Searching crystals of space group P4/mmm for a chosen effective hole mass

We have 11 crystals of space group P4/mmm and want one whose effective hole mass is 0.183 mₑ, give or take 0.040 mₑ. The effective hole mass is calculated with SIESTA 5.4.2 at the AM05 level, one crystal at a time. Earlier calculations provide the following values of the minimum direct gap for the candidates.

```
candidate,minimum direct gap (eV)
BaSr2Hf3O9,3.8
BaSr2Zr3O9,3.4
YAlN2,0.4
MgZnO2,2.8
CsPbIF2,2.0
RbMg4As2P,1.4
CsMg4As2P,1.4
ZrTiPb2O6,1.7
BaSrH4,1.0
SnPb3Te4,0.4
Ba2ScTaO6,1.1
```

For crystals of space group P4/mmm, earlier results suggest that the effective hole mass is mostly larger where the minimum direct gap is larger. This is our guide in choosing the next candidate. Our first calculation is for BaSrH4, and it gives 0.322 mₑ. Too high. Following the rule of thumb, we move to a smaller minimum direct gap and try YAlN2 (0.4 eV), which gives 0.201 mₑ. That falls within the tolerance, so the search among the crystals is complete.